**Searching among crystals of four elements for a crystal with a chosen Young's modulus**

This search looks among 11 crystals of four elements for a Young's modulus of 51.9 GPa within 6.0 GPa. Each candidate is calculated in turn with MACE-MPA-0 in MACE.

From earlier calculations, volume per atom is already known for each candidate:

```
candidate    structure  volume per atom (Å³)
ZrTiV2O8            P1                11.098
Mg3Pb2As2O2     I4/mmm                19.088
Y2HfTiO7          C2/m                15.950
ZrWGe2O8          Cmm2                11.230
Al5AsP2N2           Cm                16.267
Hf2TiNbS8         Cmm2                21.385
SnPb4Te4S         C2/m                33.155
LiTi4TlO8        F-43m                12.245
TaAlCo5Ru         Pmm2                12.254
Al3InSbAs3          Cm                26.161
AlGa2InSb4          P1                31.324
```

For crystals of four elements, earlier results indicate that Young's modulus mostly falls where volume per atom is larger. The search uses this to pick candidates.

A first calculation on ZrWGe2O8 yields 240.5 GPa. Since the result is too high, SnPb4Te4S is chosen next for its larger volume per atom of 33.155 Å³, and it gives 52.4 GPa. Being within the tolerance, this crystal concludes the search.